# Finding the biaxial strain in the (0001) plane that gives Sc3In2N5 (R-3m) the wanted strain normal to the plane

The aim is to locate the biaxial strain in the (0001) plane for which Sc3In2N5 (R-3m) has a strain normal to the plane of -0.6 %, accurate to 0.1 %, and UPET 0.3.1 calculations at the PET-OMAD-S level serve this purpose. Because runs can be performed only at -2.4, -1.2, +1.2 and +2.4 %, the discussion that follows is confined to these settings.

The first run, at -2.4 %, gives 1.5 %. The result so far was too high, and since a crystal that is stretched in a plane usually gets thinner across it, the next run used -1.2 %, which gave 0.7 %.

A straight line through the last two runs reaches the target at about +0.7 %, and the nearest available setting, +1.2 %, gives -0.6 %. This lies within the tolerance, and the search ended there.

The following table gathers all of the runs just described, kept in their original sequence.

| strain (%) | normal strain (%) |
|---|---|
| -2.4 | 1.5 |
| -1.2 | 0.7 |
| 1.2 | -0.6 |